Goal: find the biaxial strain in the (001) plane that gives Si3Ge2 (C2/m) a minimum direct gap of 1.00 eV, to within 0.01 eV. Method: r2SCAN in GPAW. The available settings are -2, -1, 0, +1 and +2 %. No other values can be run.

We start at 0 %. The result is 1.06 eV. That is above the target. A single run cannot tell the direction, so we also try −2 %. It gives 1.11 eV.

A straight line through the last two runs reaches the target at about +2.4 %. The nearest available setting is +2 %. It gives 1.00 eV. Close enough. The search stops after three runs.